At which thickness of a film with (010) faces does the work function of HfTiSi2 (P2_1/m) come to 3.806 eV, within 0.020 eV? Calculations with PBEsol in SIESTA 5.4.2 are used to answer this. Each structure had first been relaxed with PBE. Calculations are available only at the following settings: 3.7, 5.6, 7.4 and 9.3 Å.

At 9.3 Å, the first run yields 3.568 eV. With the first value too low at an end of the available range, all remaining settings lie on one side of it. Next comes 7.4 Å, at which the result is 3.598 eV. The step was in the right direction but fell short. A run further on, at 5.6 Å, yields 3.802 eV. As this falls within the tolerance, the search is complete.

Below, the runs set out above are listed in full, in the order in which they were made.

| thickness (Å) | work function (eV) |
|---|---|
| 9.3 | 3.568 |
| 7.4 | 3.598 |
| 5.6 | 3.802 |